**Screening crystals that contain aluminium for a target band gap**

The task is to find, among 8 crystals that contain aluminium, one whose band gap is 2.0 eV to within 0.1 eV. Each candidate is calculated separately with PBE+D4 in VASP.

The mean nearest-neighbour distance of the candidates, from earlier calculations, is as follows.

\begin{tabular}{lrr}
\hline
candidate & structure & mean nearest-neighbour distance (Å) \\
\hline
AlBN2 & P-3m1 & 1.656 \\
AlBAs2 & P-3m1 & 2.171 \\
MgAlInO4 & R3m & 1.947 \\
AlGaIn2Se6 & P-6m2 & 2.570 \\
AlN & zinc blende & 1.891 \\
AlSb & NiAs type & 2.843 \\
Sr2AlSbO6 & Fm-3m & 2.094 \\
AlInSbAs & Pmm2 & 2.582 \\
\hline
\end{tabular}

Earlier results for crystals that contain aluminium show that those with a larger mean nearest-neighbour distance mostly have a smaller band gap. This guides the choice.

We begin with AlBAs2. Its band gap comes out as 0.0 eV. Too low. A smaller mean nearest-neighbour distance should help, so the next candidate is AlBN2, with a mean nearest-neighbour distance of 1.656 Å. It gives 2.0 eV. This meets the target: AlBN2 gives 2.0 eV, close enough to 2.0 eV.